Which pressure brings the volume per atom of HgSe (zinc blende) to 27.9 Å³, within 0.2 Å³? PBEsol calculations in the unnamed plane-wave code are made at several settings to find out. Runs are available only at -2, -1, 0, 0.9, 2.1, 4.5, 9, 15 and 30 GPa.

Starting at 4.5 GPa gives a value of 26.8 Å³. So far the value was too low. The next setting, 0 GPa, lies on the side indicated by the fact that pressure lowers the volume per atom. Its result was 28.8 Å³.

A linear estimate from the last two results puts the target near 2.03 GPa. The closest setting is 2.1 GPa, which gives 27.8 Å³. This meets the target of 27.9 Å³ within the tolerance, and the search stops after three runs.

The table below lists all runs described above, in the order in which they were made.

```
pressure (GPa)	volume per atom (Å³)
4.5	26.8
0	28.8
2.1	27.8
```